The task is to find, among 12 crystals of three elements, one with a Debye temperature of 445.90 K, within 10.00 K. Candidates are calculated one by one with PET-OMat-S in UPET. The table gives the mean atomic mass, known for all candidates.

| candidate | structure | mean atomic mass (u) |
|---|---|---|
| CoNiPd2 | Cmmm | 82.62 |
| Ba2CaN2 | I4/mmm | 68.55 |
| Al4Sb3As | P3m1 | 68.52 |
| LiBiS2 | R-3m | 70.01 |
| MgHg2S3 | Imm2 | 86.94 |
| PtSnO2 | R-3m | 86.45 |
| Mn2NiCu | R3m | 58.03 |
| Fe7Ni2W | Amm2 | 69.21 |
| GdYP2 | R-3m | 77.03 |
| Zr2NiPt | Amm2 | 109.06 |
| ZrAlN2 | P-3m1 | 36.55 |
| CoRuSi2 | P2_1 | 54.04 |

In crystals of three elements, the Debye temperature is mostly lower where the mean atomic mass is higher. Earlier results show this, and we use it to choose. Start with Al4Sb3As. Result: 293.88 K. Too low. Next comes a crystal with a lower mean atomic mass, CoRuSi2 (54.04 u). Result: 516.97 K. From the last two results, a straight line gives a mean atomic mass of about 58.65 u. The candidate Mn2NiCu, at 58.03 u, is nearest. It gives 479.52 K. Summary of the search. Expected range of the mean atomic mass: 58.03 u to 68.52 u. Untried candidates in that range: none. Closest result: Mn2NiCu, with 479.52 K. The search ends without finding the wanted crystal.